Progress on a search of crystals that contain indium by band gap

Which of the 14 crystals that contain indium reaches a band gap of 1.037 eV, within 0.100 eV? We answer this by calculating candidates one at a time with HSE06@PBE in GPAW. The crystal structures were relaxed beforehand with PBE+D3(BJ), a different method from the one used for these values.

To guide the choice, the table gives the mean atomic mass of every candidate, which we already have.

| candidate | structure | mean atomic mass (u) |
|---|---|---|
| Ga2In2TeSe3 | Pm | 92 |
| Ga5InSe4S2 | Cm | 70 |
| InB5N6 | R32 | 21 |
| InAuCl4 | C2/m | 76 |
| AlInO3 | R3m | 38 |
| GaIn5Se5S | P3m1 | 89 |
| Ga4In4Se5S3 | P3m1 | 77 |
| GaIn3Te2Se2 | P3m1 | 103 |
| In2PBr | R3m | 85 |
| GaInSe2 | Pmn2_1 | 86 |
| InB5N6 | P-62m | 21 |
| AlInS3 | Cm | 48 |
| Al2Ga5InSe8 | P3m1 | 72 |
| Ga6In2TeSe7 | P3m1 | 83 |

Earlier results for crystals that contain indium show that those with a higher mean atomic mass mostly have a smaller band gap. We use this to guide the choice of candidates.

1. The search begins with GaIn5Se5S, with a band gap of 0.833 eV.
2. This falls short of the target. A candidate with a lower mean atomic mass is needed, and In2PBr, with a mean atomic mass of 85 u, gives 1.651 eV.
3. Too high. We therefore moved to a higher mean atomic mass and took GaInSe2, with 86 u. It yields 1.131 eV.

The result lies close enough to 1.037 eV, which makes this crystal the one we wanted. The search ended after three runs.